The task is to find which of 12 crystals of four elements has a volume per atom of 14.714 Å³, within 0.600 Å³. The volume per atom is calculated for one candidate at a time with r2SCAN in the unnamed plane-wave code.

Already known for every candidate is the mean atomic mass, listed here:

```
candidate,mean atomic mass (u)
Ba2FeMoO6 (Fm-3m),52.24
CdCu2GeTe4 (I-42m),102.82
Ti2MoCN2 (P3m1),38.62
Hf2InPt2Sb (I-42d),163.95
KLaSn2O6 (Pmm2),51.14
TiTaSi3Ge (C2),64.28
TaNbSi2C4 (P3m1),47.26
Sc6AlGa3N10 (Amm2),32.30
NaMg2Ta3O10 (P4/mmm),48.40
Sr4AlGa3Ge4 (P-6m2),73.10
Nb4Ru2CN (P-3m1),74.97
Hf2TaC2N (P-3m1),95.99
```

Among crystals of four elements, a higher mean atomic mass mostly goes with a larger volume per atom, according to earlier results. This guides the choice of candidates. The first run, for NaMg2Ta3O10, yields a volume per atom of 13.847 Å³. To raise the result, the search moves to a higher mean atomic mass, choosing Ba2FeMoO6 (52.24 u). Its result is 13.114 Å³. Against expectation, Ba2FeMoO6 moves the result away from the target. Since mean atomic mass does not account for everything, the search proceeds. With the value too low, TiTaSi3Ge follows, with a higher mean atomic mass of 64.28 u. It yields 14.617 Å³. This crystal meets the target of 14.714 Å³, found after three runs.